The aim was to find the share of Te replaced by O at which the lattice parameter a of ZnTe (zinc blende) reached 6.02 Å, within 0.08 Å. This was answered with PET-OMAD-S calculations in UPET. Only the settings 0, 25, 75 and 100 % were available for the runs.

The run at 75 % came first and gave 4.92 Å. The result fell short of the target, but a single run gave no direction. A second run at 25 % gave 5.69 Å. A linear estimate from the last two runs put the target at about 4 %. The run was made at 0 %, the nearest available, and gave 6.07 Å. The value lay within the tolerance, which ended the search.

The table below records every run in the order in which it was carried out.

```
share replaced (%),a (Å)
75,4.92
25,5.69
0,6.07
```